Among 13 crystals of space group R3m, I looked for one with a minimum direct gap of 0.5 eV to within 0.1 eV. The calculations were done with mBJ in VASP 6.6.1, one candidate at a time. The structures used here come from an earlier relaxation with PBE, not with the method used for these values. The table below gives the known mean atomic mass of each candidate.

| candidate | mean atomic mass (u) |
|---|---|
| ZnCdTe2 | 108.25 |
| Al3InP4 | 39.96 |
| Si4GeC5 | 24.50 |
| GaInCdO4 | 51.56 |
| TiGe2N4 | 35.59 |
| Mg2Hg3SeS4 | 85.76 |
| KNbS3 | 45.64 |
| KNbSe3 | 73.78 |
| CdHgTeSe | 129.89 |
| CdZnS2 | 60.48 |
| KNbO3 | 36.00 |
| Zn5Se2S3 | 58.10 |
| Li2AlGaGe2 | 42.64 |

Among crystals of space group R3m, a higher mean atomic mass has mostly gone with a smaller minimum direct gap in earlier results. That helped decide which candidate to try.

The first candidate was KNbO3, with a minimum direct gap of 4.0 eV. The result lies above the target. The next candidate was CdHgTeSe, with a higher mean atomic mass of 129.89 u, and it gave 0.5 eV. That matches the target of 0.5 eV within the tolerance, so this is the crystal I was looking for. It took two runs to find it.